It is to be determined at which biaxial strain in the (001) plane the mean nearest-neighbour distance of In2AsP (P-4m2) is 2.6122 Å, with a tolerance of 0.0009 Å. GFN1-xTB calculations in tblite are used for this. Only the settings -1, 0, +1 and +2 % are available for the runs.

A first run was made at 0 %, giving 2.6003 Å. The result so far is too low. Given that stretching a crystal usually moves its atoms apart, the appropriate next setting is +2 %, and the value obtained with it is 2.6120 Å. As the target is reached within the tolerance, the search is stopped. Two runs were made in all.